We look for a crystal among 11 crystals of space group Cmm2 whose mean nearest-neighbour distance is 1.99 Å, within 0.02 Å. The mean nearest-neighbour distance is calculated with SevenNet-l3i5, using SevenNet 0.13.0, for one candidate after the other. Here are the candidates with their mean atomic mass, which is known in advance.

<table>
<tr><th>candidate</th><th>mean atomic mass (u)</th></tr>
<tr><td>HfCo5NiGe6</td><td>74</td></tr>
<tr><td>BaZrAg2Te4</td><td>119</td></tr>
<tr><td>Ba3Ti2SnO9</td><td>51</td></tr>
<tr><td>HfSi2PbO8</td><td>47</td></tr>
<tr><td>MnFe2PdB2</td><td>49</td></tr>
<tr><td>MnFe2PtB2</td><td>64</td></tr>
<tr><td>SiGePb2O8</td><td>54</td></tr>
<tr><td>MnFe2NiB2</td><td>41</td></tr>
<tr><td>NbIr2RuO8</td><td>59</td></tr>
<tr><td>Mg2BiSb3O12</td><td>45</td></tr>
<tr><td>WMoO6</td><td>47</td></tr>
</table>

For crystals of space group Cmm2, a higher mean atomic mass has mostly gone together with a larger mean nearest-neighbour distance in earlier results, and this helps us decide which candidate to try.

For BaZrAg2Te4, the first candidate, the calculated mean nearest-neighbour distance is 2.84 Å.

Too high. The next choice is SiGePb2O8, with a lower mean atomic mass of 54 u, and it yields 1.91 Å.

From a linear estimate, a mean atomic mass of about 60 u should hit the target. Of the remaining crystals, NbIr2RuO8 is closest at 59 u, and its result is 1.99 Å.

This crystal is the one we were looking for, so the search ends after three runs.